This section finds the thickness of a film with (010) faces giving Ta3CN2 (Amm2) a density of states near the Fermi level of 0.323 states/eV per atom, within 0.004 states/eV per atom, using r2SCAN calculations in the unnamed plane-wave code. Before the property calculations, each structure was relaxed with PBE. Calculations are available only at 4.6, 9.2, 13.8 and 18.4 Å.

At 9.2 Å, the first calculation yields 0.415 states/eV per atom.

Too high. To find the direction, the next run is made at 4.6 Å, giving 1.008 states/eV per atom.

Wrong direction. Next run at 13.8 Å, on the opposite side: 0.324 states/eV per atom.

The result matches 0.323 states/eV per atom within the tolerance. The search ends after three runs.

Table of runs, in the order performed:

| thickness (Å) | DOS within 0.2 eV of the Fermi level (states/eV per atom) |
|---|---|
| 9.2 | 0.415 |
| 4.6 | 1.008 |
| 13.8 | 0.324 |